## Finding the pressure that gives Bi2O3 (P-3m1) the right lattice parameter c

The question is which pressure gives Bi2O3 (P-3m1) a lattice parameter c of 5.8067 Å, within a tolerance of 0.0060 Å. Each step is a calculation with PET-OMAD-S, carried out in UPET. Because runs can only be performed at 0, 1.5, 3 and 4.5 GPa, the question comes down to choosing among these settings.

A first calculation at 0 GPa yields 5.9255 Å. So far the result is too high. Physics offers a guide here: pressure usually shortens the lattice parameters. Following that hint, the next run uses 1.5 GPa and yields 5.8855 Å. A straight line through the last two runs reaches the target at about 4.5 GPa. The nearest available setting is 4.5 GPa, which gives 5.8073 Å. With that, the target of 5.8067 Å is met within the tolerance, and three runs turned out to be enough.

Here is the full set of runs, in the order in which they were performed.

| pressure (GPa) | c (Å) |
|---|---|
| 0 | 5.9255 |
| 1.5 | 5.8855 |
| 4.5 | 5.8073 |